The candidates are 10 crystals of space group C2/m. The goal is a band gap of 0.29 eV, within 0.04 eV. We calculate the band gap of one candidate after another, with PBEsol in Quantum ESPRESSO. Earlier calculations give the formation energy of each candidate. The table lists them.

<table>
<tr><th>candidate</th><th>formation energy (eV/atom)</th></tr>
<tr><td>YInN2</td><td>-0.86</td></tr>
<tr><td>LiCo2AuO4</td><td>-1.05</td></tr>
<tr><td>BaPd2As2</td><td>-0.77</td></tr>
<tr><td>Ga2In3N5</td><td>0.06</td></tr>
<tr><td>Mg5ZnSe6</td><td>-1.11</td></tr>
<tr><td>TiSiO4</td><td>-2.87</td></tr>
<tr><td>V3Ni8Mo</td><td>-0.22</td></tr>
<tr><td>In2Cd</td><td>0.03</td></tr>
<tr><td>Ni5Pt</td><td>-0.01</td></tr>
<tr><td>Ti2VCN2</td><td>-1.43</td></tr>
</table>

We choose by formation energy. For crystals of space group C2/m, a higher formation energy has mostly gone with a smaller band gap. Mg5ZnSe6 is calculated first. Its band gap is 0.98 eV. This is too high, so we need a higher formation energy. V3Ni8Mo has -0.22 eV/atom. Its result is 0.00 eV. A linear estimate from the last two results gives a formation energy of about -0.48 eV/atom. The closest remaining candidate is BaPd2As2 (-0.77 eV/atom). Its result is 0.00 eV. The result is below the target. We pick a crystal with a lower formation energy. This is LiCo2AuO4, at -1.05 eV/atom. It gives 0.31 eV. This crystal matches the target. The search ends.